# Matching a target substitution energy within a set of selenium-doped crystals

The 13 candidates are selenium-doped crystals, and the aim is a substitution energy of 1.311 eV within 0.200 eV. Calculations use r2SCAN+D3(BJ) in the unnamed code, one candidate per run. The candidates and their distance to the site's neighbours, taken from earlier calculations:

```
candidate  crystal structure                      defect  mean distance to neighbours (Å)
SrBi2O6                P-31m  Se-doped, cell of 27 atoms                             2.63
YN                 rock salt  Se-doped, cell of 54 atoms                             2.65
BaZn2P2               I4/mmm  Se-doped, cell of 25 atoms                             2.63
Zr3Te2                I4/mmm  Se-doped, cell of 25 atoms                             2.77
GeBiTe3                P-31m  Se-doped, cell of 30 atoms                             2.37
ZnSnP2                 I-42d  Se-doped, cell of 40 atoms                             2.54
Zn2PN3                Cmc2_1  Se-doped, cell of 36 atoms                             2.31
HfTe2              CdI2 type  Se-doped, cell of 27 atoms                             2.67
TiPdMoS6                  Cm  Se-doped, cell of 27 atoms                             2.63
In3Te4                  R-3m  Se-doped, cell of 28 atoms                             2.70
SrCu4As2                R-3m  Se-doped, cell of 28 atoms                             2.49
NbGaO4                  C2/m  Se-doped, cell of 36 atoms                             2.36
Zn2In2S5                 R3m  Se-doped, cell of 36 atoms                             2.33
```

Among selenium-doped crystals, a larger distance to the site's neighbours has mostly gone with a lower substitution energy in earlier results. The choice is guided by this. The first candidate is Se-doped Zr3Te2, with a substitution energy of -0.844 eV. To bring the result up, Se-doped SrBi2O6 is calculated next, with a smaller distance to the site's neighbours of 2.63 Å. It gives 2.338 eV. A linear estimate from the last two results places the target near a distance to the site's neighbours of 2.68 Å. The closest remaining candidate, Se-doped HfTe2 at 2.67 Å, gives -0.785 eV. Linear estimate: a distance to the site's neighbours of about 2.64 Å. Nearest remaining candidate: Se-doped YN, at 2.65 Å. Result: 1.389 eV. This crystal is the one sought, and the search ends.